I wanted one of 10 tin-doped crystals with a substitution energy of 0.776 eV, within 0.050 eV. The candidates were calculated one by one with PET-OMat-S+D3(BJ) in UPET 0.3.1. The table below lists the change in volume per atom of each candidate, as known from earlier calculations.

| candidate | crystal structure | defect | change in volume (%) |
|---|---|---|---|
| ScZnInO4 | R3m | Sn-doped, cell of 28 atoms | 0.4 |
| LuAl2BiO6 | R3 | Sn-doped, cell of 40 atoms | -0.3 |
| AlGaO3 | R3c | Sn-doped, cell of 40 atoms | 1.5 |
| InB3Sb2P2 | R3m | Sn-doped, cell of 32 atoms | 0.0 |
| GaIn3Se3S | P3m1 | Sn-doped, −1.6% biaxial strain in the (0001) plane, cell of 32 atoms | 0.5 |
| Al2GaInP4 | Pm | Sn-doped, cell of 32 atoms | -0.2 |
| GaInO3 | R32 | Sn-doped, cell of 40 atoms | 0.0 |
| In2TeSe | P6_3mc | Sn-doped, cell of 32 atoms | 0.3 |
| SiS2 | Ibam | Sn-doped, cell of 48 atoms | 1.4 |
| BiIO | P4/nmm | Sn-doped, cell of 24 atoms | -0.7 |

For tin-doped crystals, earlier results suggest that those with a larger change in volume per atom mostly have a higher substitution energy too. That helps narrow down which candidate to try.

I started with Sn-doped Al2GaInP4, which gives 0.364 eV. Too low means going to a larger change in volume per atom. For Sn-doped In2TeSe (change in volume per atom 0.3 %) the result is 0.750 eV. This one meets the target of 0.776 eV, so the search ends here after two runs.